## Search over thickness of a film with (10-10) faces for a wanted mean nearest-neighbour distance of Na3P (P6_3/mmc)

The aim of this search is to find the thickness of a film with (10-10) faces at which the mean nearest-neighbour distance of Na3P (P6_3/mmc) reaches 2.7760 Å, within 0.0070 Å. Each setting is checked by a calculation with PBEsol in GPAW 26.7.0. The available settings are 4.3, 8.5, 12.8 and 17.1 Å, and runs at any other setting are not possible.

The search begins at 4.3 Å, where the calculation gives 2.6448 Å. With the starting setting at the edge of what is available and its result below the target, the search can only proceed in one direction. It moves to 12.8 Å, where the calculation returns 2.7483 Å.

The value approached the target but did not reach it, so the next run is made further along, at 17.1 Å, giving 2.7788 Å. The result is within the tolerance, so the workflow accepts it and stops the search.